**Screening copper-doped crystals by change in volume per atom**

This search looks for a crystal among 15 copper-doped crystals whose change in volume per atom comes to 0.38 %, to within 0.05 %. Each is calculated in turn with EAM in LAMMPS. Distance to the site's neighbours of the candidates, from earlier calculations:

```json
[
  {"candidate": "Co", "crystal structure": "fcc", "defect": "Cu-doped, cell of 27 atoms", "mean distance to neighbours (Å)": 2.5184},
  {"candidate": "ZrNi5", "crystal structure": "F-43m", "defect": "Cu-doped, cell of 24 atoms", "mean distance to neighbours (Å)": 2.7887},
  {"candidate": "AuPd", "crystal structure": "P4/nmm", "defect": "Cu-doped, cell of 32 atoms", "mean distance to neighbours (Å)": 2.7782},
  {"candidate": "Pd", "crystal structure": "fcc", "defect": "Cu-doped, cell of 27 atoms", "mean distance to neighbours (Å)": 2.7313},
  {"candidate": "TaCo2", "crystal structure": "cubic Laves", "defect": "Cu-doped, cell of 24 atoms", "mean distance to neighbours (Å)": 2.4019},
  {"candidate": "Ti", "crystal structure": "hcp", "defect": "Cu-doped, cell of 36 atoms", "mean distance to neighbours (Å)": 2.8937},
  {"candidate": "Fe7Ni", "crystal structure": "Im-3m", "defect": "Cu-doped, cell of 32 atoms", "mean distance to neighbours (Å)": 2.4947},
  {"candidate": "Ti3Ni4", "crystal structure": "R-3", "defect": "Cu-doped, cell of 28 atoms", "mean distance to neighbours (Å)": 2.7400},
  {"candidate": "Al3Ag", "crystal structure": "Cmmm", "defect": "Cu-doped, cell of 32 atoms", "mean distance to neighbours (Å)": 2.8203},
  {"candidate": "CoNi2", "crystal structure": "I4/mmm", "defect": "Cu-doped, cell of 27 atoms", "mean distance to neighbours (Å)": 2.5053},
  {"candidate": "Fe2Co3Ni3", "crystal structure": "Pmmm", "defect": "Cu-doped, cell of 32 atoms", "mean distance to neighbours (Å)": 2.5240},
  {"candidate": "AuPt3", "crystal structure": "Cu3Au type", "defect": "Cu-doped, cell of 32 atoms", "mean distance to neighbours (Å)": 2.7412},
  {"candidate": "Fe3Pt", "crystal structure": "Cu3Au type", "defect": "Cu-doped, cell of 32 atoms", "mean distance to neighbours (Å)": 2.5514},
  {"candidate": "FeNiPt2", "crystal structure": "P4/mmm", "defect": "Cu-doped, cell of 32 atoms", "mean distance to neighbours (Å)": 2.6305},
  {"candidate": "Au2Pb", "crystal structure": "Imma", "defect": "Cu-doped, +2.4% biaxial strain in the (110) plane, cell of 36 atoms", "mean distance to neighbours (Å)": 2.7785}
]
```

Earlier results for copper-doped crystals show that a larger distance to the site's neighbours mostly comes with a smaller change in volume per atom. This guides the choice of candidate. Cu-doped Pd is run first and gives -0.58 %. The result is below target, so Cu-doped Fe7Ni, with a smaller distance to the site's neighbours of 2.4947 Å, is next. It gives 0.38 %. This crystal meets the target within tolerance. The search stops here.